For W2MoSe2S4 (P3m1), the strain along [0001] under uniaxial stress is changed until the effective hole mass is 0.796 mₑ, within 0.008 mₑ. All runs are done with PBE+D3(BJ) in VASP. Only the values -2, -1, 0, +1 and +2 % can be sampled in the calculations.

At 0 %, the first run gives 0.730 mₑ. This is too low. One run does not show which way to go, so a second run is made at +2 %. It gives 0.815 mₑ.

The target lies between the results at 0 % and +2 %. The next run is at +1 %, between the two. It gives 0.774 mₑ. The results for +1 % and +2 % lie on either side of the target of 0.796 mₑ. These settings are neighbours. Neither is within the tolerance, so no setting fits. The nearest result is 0.815 mₑ, from +2 %. Between the two, a straight line reaches the target at about +1.5 %.